Finding the share of Rh replaced by Ir that gives RhSbSe (P2_13) the wanted density

For RhSbSe (P2_13), we search for the share of Rh replaced by Ir that gives a density of 8.63 g/cm³, with a tolerance of 0.10 g/cm³. The calculations use HSE06 in VASP 6.6.1. Calculations are limited to this set: 0, 25, 50, 75 and 100 %.

We start at 25 % and get 9.18 g/cm³. That is too high. One run does not tell us which way to go, so we make a second run at 50 %, which gives 9.79 g/cm³. Fitting a straight line to the last two points gives about 2 %. The closest setting we can use is 0 %, with a result of 8.57 g/cm³. The result lies within the tolerance, which completes the search.